The task is to determine the strain along [010] under uniaxial stress that brings the volume per atom of Si4GeSn3 (P2) to 25.602 Å³, allowing a deviation of 0.020 Å³. Each run is an r2SCAN calculation in VASP. Consider only 0, +1, +2 and +3 %, since runs at any other setting are not possible here.

Start with 0 %. The result is 25.491 Å³. The value so far is too low. Since stretching a crystal usually gives it more volume, the next setting is +2 %. It gives 25.711 Å³.

A linear estimate based on the last two runs gives about +1.0 %. At +1 %, the nearest available setting, the result is 25.600 Å³. The result is within the tolerance of the target value, so no further run is needed. The search took three runs.